Finding the pressure for a target lattice parameter b in GaInHgSe4 (Aem2)

The workflow varies the pressure for GaInHgSe4 (Aem2). It stops when the calculated lattice parameter b is within 0.01 Å of 7.91 Å. All runs use PBEsol in VASP. The available settings are limited to 0, 0.5, 1 and 2 GPa.

The search starts at 0 GPa. The result is 7.99 Å. The current value is too high. It is known that pressure usually shortens the lattice parameters. The search therefore moves to 1 GPa, which gives 7.92 Å. This meets the tolerance. The workflow ends the search.